From 10 crystals of four elements, a crystal is to be identified whose volume per atom is 12.04 Å³, within 0.20 Å³. The volume per atom is obtained one candidate at a time from BLYP calculations in SIESTA 5.4.2.

The table below lists the mean atomic mass of each candidate, which is already known.

| candidate | structure | mean atomic mass (u) |
|---|---|---|
| ZrAlW2C4 | C2/m | 66.7 |
| Sr3CaHg2Sn2 | P-4m2 | 117.7 |
| NaLiNb2O6 | R3 | 31.2 |
| ZnIn4CdO8 | F-43m | 54.6 |
| Ca2TaBiO6 | P4/mmm | 56.6 |
| Ba2LaNbO6 | Fm-3m | 60.2 |
| NbSnPb2O6 | P4/mmm | 72.2 |
| MgZrAlIr | F-43m | 83.7 |
| NaLiTa2O6 | R32 | 48.8 |
| Ba2LuNbO6 | Fm-3m | 63.9 |

Earlier results for crystals of four elements show that those with a higher mean atomic mass mostly have a larger volume per atom. This guides the choice of candidates. Starting with NbSnPb2O6, the calculated volume per atom is 15.02 Å³. The value is too high. Taking Ba2LaNbO6 next, whose mean atomic mass is 60.2 u and thus lower, gives 17.35 Å³. The rule of thumb fails for Ba2LaNbO6, whose result moved away from the target. The mean atomic mass is thus not decisive on its own, and further candidates are calculated. Since the value is too high, a candidate with a lower mean atomic mass is chosen, namely NaLiTa2O6 (48.8 u). The calculation gives 11.88 Å³. The search is thus complete: this crystal meets the requirement within the tolerance.